For GaBN2 (P-6m2), we are looking for the pressure that gives an effective electron mass of 0.642 mₑ within 0.020 mₑ. Each run is a TASK calculation in VASP. Before these calculations, we relaxed all structures with HSE06+D3. Only 0, 1, 2, 3 and 4 GPa are open to us as settings for the runs.

Starting from 0 GPa, we get 0.874 mₑ.

A value that is too high from the very end of the range narrows things down to one side. Our next run therefore used 1 GPa, and it returned 0.737 mₑ.

Following a straight line through the last two runs, the target should be near 1.7 GPa. At 2 GPa, the nearest setting available, we get 0.648 mₑ.

That is within the tolerance, so the search ends here after three runs.